Sought among 11 crystals of space group P3m1: a mean nearest-neighbour distance of 2.1785 Å, within 0.0300 Å. Candidates are calculated one at a time with TPSS in VASP.

Already known mean atomic mass per candidate:

```
candidate  mean atomic mass (u)
YScGaN3                   40.93
TaSi2C3                   45.53
Si3Ge                     39.22
MgPb2Se2S                104.78
Ni3PtSiPb                101.07
B6Sb5P                    58.72
NbVC                      51.95
HfTiSi4C6                 34.23
CdHgTeSe                 129.89
Ga3InP4                   55.99
HgZnTe2                  130.29
```

In earlier results for crystals of space group P3m1, mean atomic masses and mean nearest-neighbour distances mostly rise together: a higher mean atomic mass usually means a larger mean nearest-neighbour distance. This guides the choice.

Candidate 1 is MgPb2Se2S, with a mean nearest-neighbour distance of 2.8923 Å.

Above the target, so a lower mean atomic mass is tried next. HfTiSi4C6, at 34.23 u, gives 1.9276 Å.

Linear estimate for mean atomic mass: about 52.58 u. Next NbVC, the nearest remaining at 51.95 u: 2.0978 Å.

A straight line through the last two results gives a mean atomic mass of about 60.35 u. The nearest candidate left, B6Sb5P with 58.72 u, gives 2.1945 Å.

This crystal is the one looked for, and the search ends here.